The aim was to find which of 10 crystals of four elements has a band gap of 3.68 eV, within 0.30 eV. Candidates were calculated one after another using GLLB-SC in GPAW. Structural relaxation was carried out earlier with a separate method, PBEsol. The table below gives the known mean atomic mass for each candidate.

```
candidate	mean atomic mass (u)
Zn2CdSeS2 (Imm2)	64
SiGeSn2O8 (Immm)	39
Ca2Zn2SeS3 (P3m1)	48
SrLi2SiO4 (P3_121)	24
AlInSbAs (R3m)	85
Mg5HgSe5S (Cm)	62
GeCN2O (P2_1)	26
Ba2Zr6BCl17 (I4/m)	55
FePdAs2Se2 (P2_1)	78
ScAl2GaO6 (R3)	26
```

For crystals of four elements, earlier results indicate that the band gap is mostly smaller where the mean atomic mass is higher. The choice of candidates follows this trend. ScAl2GaO6 was calculated first and gave a band gap of 7.74 eV. The value was too high. The next candidate, Ba2Zr6BCl17, has a higher mean atomic mass of 55 u, and it gave 1.93 eV. Drawing a straight line through the last two results gives a mean atomic mass of about 46 u for the target. We chose Ca2Zn2SeS3, at 48 u, and obtained 2.84 eV. A linear estimate based on the last two results points to a mean atomic mass of about 42 u. The next candidate was therefore SiGeSn2O8, at 39 u, which gave 3.54 eV. It is therefore the crystal that was looked for. The search required four runs.